Using the unnamed code with r2SCAN+SOC, we search for the pressure that brings the lattice parameter b of LaHO (Fddd) to 9.51 Å within 0.03 Å. Calculations are available only at 0, 3, 6, 9 and 12 GPa.

A first calculation at 6 GPa yields 9.27 Å. With the value too low, the next step follows from physics: pressure usually shortens the lattice parameters. Hence 0 GPa, giving 9.53 Å. With this result within tolerance, the search for 9.51 Å ends.